This section looks for the pressure that brings the mean nearest-neighbour distance of TaNb3N4 (C2/m) to 2.149 Å within 0.001 Å. Each run is a PBEsol calculation in VASP 6.6.1. The settings we are able to run are 0, 2.5, 5 and 10 GPa, and no others.

We start at 2.5 GPa and get 2.145 Å. We know that pressure usually brings the atoms closer together. With the current value too low, that points towards 0 GPa, and the run there gives 2.149 Å. This is within the tolerance of the target, so the search stops here.